The task is to find, among 11 crystals of space group F-43m, one with a Fermi velocity of 6.13 ×10⁵ m/s ± 0.20 ×10⁵ m/s. Candidates are calculated one after another with PBEsol in GPAW 26.7.0. Before the search starts, the volume per atom of the candidates is already available from earlier calculations. The values are collected here.

```json
[
  {"candidate": "NbMnTlCo", "volume per atom (Å³)": 14.799},
  {"candidate": "Na2AuSn", "volume per atom (Å³)": 20.958},
  {"candidate": "CrFeCoAg", "volume per atom (Å³)": 13.183},
  {"candidate": "Li2ZnIr", "volume per atom (Å³)": 13.057},
  {"candidate": "MnAgPtPb", "volume per atom (Å³)": 17.740},
  {"candidate": "ZnNiCuAu", "volume per atom (Å³)": 13.151},
  {"candidate": "CoNi2Cu", "volume per atom (Å³)": 10.749},
  {"candidate": "TiAlWMo", "volume per atom (Å³)": 15.318},
  {"candidate": "MnCoNiGe", "volume per atom (Å³)": 11.578},
  {"candidate": "Li2PtSb", "volume per atom (Å³)": 15.546},
  {"candidate": "LuYAuOs", "volume per atom (Å³)": 19.912}
]
```

Among crystals of space group F-43m, a larger volume per atom has mostly gone together with a higher Fermi velocity in earlier results. The search uses this as a guide.

The first run is for CrFeCoAg and gives 1.37 ×10⁵ m/s. The value is too low, so the search turns to a larger volume per atom: LuYAuOs, at 19.912 Å³, gives 6.74 ×10⁵ m/s. The value is too high, so the search turns to a smaller volume per atom: MnAgPtPb, at 17.740 Å³, gives 6.03 ×10⁵ m/s. The deviation is within the tolerance. The crystal sought has therefore been found after three runs.